At which pressure does the mean nearest-neighbour distance of NbAsP (Cm) come to 2.492 Å, within a tolerance of 0.003 Å? This is established through calculations with PBEsol using VASP 6.6.1. The set of permitted settings comprises 0, 4, 8 and 12 GPa and nothing beyond these.

The starting point is 0 GPa, which gives 2.513 Å. The result so far is too high. The relation that pressure usually brings the atoms closer together determines the side on which the search continues, and the calculation at 4 GPa yields 2.493 Å. The target is thereby reached within the tolerance, and the search closes after two runs.